This entry searches for the pressure at which CoNiPt2Si2 (R3m) has a lattice parameter a of 3.8362 Å, within 0.0030 Å. All runs use rev-vdW-DF2 in CP2K 2026.2. Runs are available only at 0, 5, 10 and 20 GPa.

First run: 5 GPa, giving 3.8267 Å. The value so far is too low. Since pressure usually shortens the lattice parameters, the next setting is 0 GPa. It gives 3.8420 Å. No available setting hits 3.8362 Å. Between 0 GPa and 5 GPa the result crosses the target, but both ends fall outside the tolerance. Nearest: 0 GPa, 3.8420 Å. Straight-line estimate: about 1.9 GPa.